The question is which share of Si replaced by Ge brings the volume per atom of Si3N4 (Fd-3m) to 9.947 Å³, within 0.080 Å³. It is answered by PET-OMAD-S calculations carried out with UPET 0.3.1. Runs are available at 0, 33.3, 50, 83.3 and 100 % and at no intermediate or further settings.

Starting at 83.3 %, the calculated value is 9.639 Å³. This is too low. Since one run does not show which direction to go, a second run is made at 33.3 %. It gives 8.780 Å³. The last step went in the wrong direction, so the next run is at 100 %, on the other side. It gives 9.941 Å³. The result is within the tolerance, which ends the search. In total, three runs were needed.